We search among 11 crystals of three elements for one with a density of 5.72 g/cm³. A difference of 0.20 g/cm³ is allowed. Each candidate is calculated in turn with SOGGA in VASP 6.6.1.

We start from the mean atomic mass, which is known for all candidates:

```
candidate         structure  mean atomic mass (u)
WSiO4                I4_1md                 45.99
Pt2WMo               P4/mmm                167.49
Mn3Al2Re               Amm2                 67.50
CdHgO2               P4/nmm                 86.25
TaAgO3     cubic perovskite                 67.36
Nb4CN2                I-4m2                 58.81
BaW2O6                P-31m                 66.78
VZn2N3               Cmc2_1                 37.29
LaScO3                P-6m2                 46.37
Zn2PN3               Cmc2_1                 33.96
NbCo6Mo              P4/mmm                 67.81
```

Earlier results for crystals of three elements show a pattern. Those with a higher mean atomic mass mostly have a higher density. We use this to choose the next candidate.

1. Our first choice is CdHgO2. The calculated density is 10.57 g/cm³.
2. The value is above the target. Next comes VZn2N3, whose mean atomic mass is lower at 37.29 u. The result is 5.49 g/cm³.
3. The result is too low. A crystal with a higher mean atomic mass should help. We choose WSiO4, at 45.99 u, and get 8.14 g/cm³.

This search finds no crystal. The results so far suggest a mean atomic mass between 37.29 u and 45.99 u. The rule of the search suggests the same. But no candidate left to try lies in that range. Of all results, VZn2N3 came closest, at 5.49 g/cm³.